Among 12 crystals that contain phosphorus, we want one whose band gap comes to 0.296 eV, within 0.070 eV. The calculations use PBEsol+D3 in SIESTA, one candidate at a time.

From earlier calculations we already know the mean nearest-neighbour distance of each candidate. Here they are:

```
candidate          mean nearest-neighbour distance (Å)
In4SbAsP2 (R3m)                                  2.591
BaLi2MgAsPO8 (P3)                                1.798
GaIn2P3 (I-4m2)                                  2.460
GaInSbP (Ima2)                                   2.519
Ga2AsP (P-4m2)                                   2.389
AlGa4As4P (Cm)                                   2.418
AsPTe3 (P2/m)                                    2.807
Al5InP6 (P31m)                                   2.379
Ga3AsP2 (I-4m2)                                  2.379
In3AsP2 (C222_1)                                 2.561
Al2BP3 (P3m1)                                    2.170
AlP (zinc blende)                                2.369
```

For crystals that contain phosphorus, a larger mean nearest-neighbour distance mostly goes with a smaller band gap, as earlier results show. That helps us decide which candidate to try. We start with Ga3AsP2. Its band gap comes out as 1.387 eV. The value is above the target. We move to a larger mean nearest-neighbour distance and pick In4SbAsP2, with 2.591 Å, which gives 0.000 eV. With a straight line through the last two results, the target should be at a mean nearest-neighbour distance of about 2.546 Å. Nearest to that among the rest is In3AsP2, at 2.561 Å, which gives 0.385 eV. Here the search comes to an end without a hit. To see why, look at the range: based on what we have computed and the rule behind the search, the mean nearest-neighbour distance should sit between 2.561 Å and 2.591 Å. Every candidate still left lies outside it. Of the crystals we did compute, In3AsP2 came closest, with 0.385 eV.